Pressure as a route to a target maximum zone-centre phonon frequency without LO shift in ZrTiN2 (P4/mmm)

To find the pressure that brings the maximum zone-centre phonon frequency without LO shift of ZrTiN2 (P4/mmm) to 602.7 cm⁻¹ within 1.0 cm⁻¹, runs with PBEsol in VASP 6.6.1 are made at several settings. Runs could be performed at 0, 1.5, 3 and 6 GPa and at no other settings.

Starting at 0 GPa, the value obtained is 580.2 cm⁻¹. With the first run placed at the extreme end of the range and its result too low, the search could only move in one direction. 3 GPa was therefore tried next, giving 591.0 cm⁻¹. The last two runs, joined by a straight line, point to about 6.3 GPa. The closest available setting, 6 GPa, gives 602.3 cm⁻¹. That result is within the tolerance, and no further runs were needed.

The runs described above are collected in the table below, in the order in which they were carried out.

\begin{tabular}{lr}
\hline
pressure (GPa) & max. phonon at Γ, no LO shift (cm⁻¹) \\
\hline
0 & 580.2 \\
3 & 591.0 \\
6 & 602.3 \\
\hline
\end{tabular}